## Search for the biaxial strain in the (001) plane that gives FeCoNi (Imm2) a target density of states near the Fermi level

At which biaxial strain in the (001) plane does FeCoNi (Imm2) have a density of states near the Fermi level of 1.229 states/eV per atom? A deviation of up to 0.005 states/eV per atom is accepted. The search uses LDA calculations run in SIESTA 5.4.2. The crystal structures had been relaxed with PBE before these calculations. Runs are possible only at the following settings: 0, +1, +2 and +3 %.

The first run is made at 0 %. It gives 1.203 states/eV per atom.

The first run used a setting at one end of the range. Its result was too low. Only settings on one side now remain. The next run uses +2 %. It gives 1.263 states/eV per atom.

By a straight line through the last two points, the target lies near +0.9 %. +1 % is the nearest setting available. It yields 1.229 states/eV per atom.

This value is within the tolerance around the target of 1.229 states/eV per atom. The search is complete after three runs.